## Finding the thickness of a film with (0001) faces at which AlGaO3 (R-3) reaches a given mean nearest-neighbour distance

Consider AlGaO3 (R-3). Calculations with SevenNet-0 in SevenNet 0.13.0 are used to find the thickness of a film with (0001) faces at which its mean nearest-neighbour distance equals 1.885 Å, to within 0.002 Å. The setting cannot be varied freely here, because results can be obtained at 4.4, 8.8, 13.3 and 17.7 Å and at no other values.

At 13.3 Å, the starting point, the result is 1.879 Å.

That lies too low, but with only one result we cannot yet tell which way to move. A second run at 17.7 Å gives 1.884 Å.

The result is within the tolerance of the target, so we stop here, having made two runs.